This section determines the share of S replaced by Te that brings the density of ZrTaS4 (P2/m) to 7.459 g/cm³ within 0.100 g/cm³. The calculations use PBE+D3(BJ) in VASP. The setting must come from the list 0, 25, 50, 75 and 100 %, as these are the only values at which a run is possible.

We start the search at 50 %, which gives 6.978 g/cm³. Too low a value and only one run leave the direction open. A second calculation at 0 % returns 5.564 g/cm³.

Drawing a straight line through the last two results, we expect the target at about 67 %. The nearest setting we can use is 75 %, which yields 7.505 g/cm³. With this value inside the tolerance, the search stops. It takes three runs in all.